The question here is at which strain along [1-100] under uniaxial stress the volume per atom of GaAlN2 (R3m) reaches 11.320 Å³, within 0.006 Å³, and we answer it with PBE calculations in CP2K. Only the settings -1, -0.5, 0, +0.5 and +1 % are available for runs, so the search is limited to these.

The search begins at 0 %, where the value is 11.271 Å³.

Our current value is too low. Physics points the way here: stretching a crystal usually gives it more volume. Following that, we moved to +0.5 % and obtained 11.301 Å³.

Fitting a straight line through the two most recent results gives about +0.82 %, and the nearest setting, +1 %, yields 11.332 Å³.

No available setting gives a result within the tolerance. The target, 11.320 Å³, falls between what +0.5 % and +1 % produce, and these two are neighbours in the range. Of them, +1 % comes closest at 11.332 Å³. Interpolating linearly between the two results puts the target at roughly +0.81 %.